For Al2O3 (C2/m), we look for the strain along [001] under uniaxial stress that brings the volume per atom to 9.56 Å³, within 0.01 Å³. Each run uses MACE-MPA-0 in MACE 0.3.16. We can only run calculations at -2.4, -1.2, 0, +1.2 and +2.4 %, so those are the settings we have to work with.

The first run, at +2.4 %, gives 9.74 Å³. Right now we are too high. Here the physics helps: stretching a crystal usually gives it more volume. That points us to +1.2 %, which gives 9.70 Å³. If we draw a straight line through the last two points, it reaches the target near -3.0 %. We run the closest available setting, -2.4 %, and get 9.56 Å³. That is within the tolerance, so we stop here after three runs.